Runs at different values of the share of Pb replaced by Sn were performed with PBEsol in VASP 6.6.1 in order to bring the lattice parameter b of Pb4TeSe2S (Pmmm) to 6.181 Å, within 0.008 Å. The set of settings for which runs are possible is limited to 0, 25, 50, 75 and 100 %.

At 50 %, a value of 6.099 Å is obtained. A second run is required because the first value lies below the target and a single point does not indicate the direction. At 100 %, 6.023 Å is obtained. The direction of the last step proved wrong. A calculation at 0 %, on the other side, gives 6.179 Å. The result therefore agrees with the target of 6.181 Å within the tolerance, so no further runs were made. In total, three runs were required.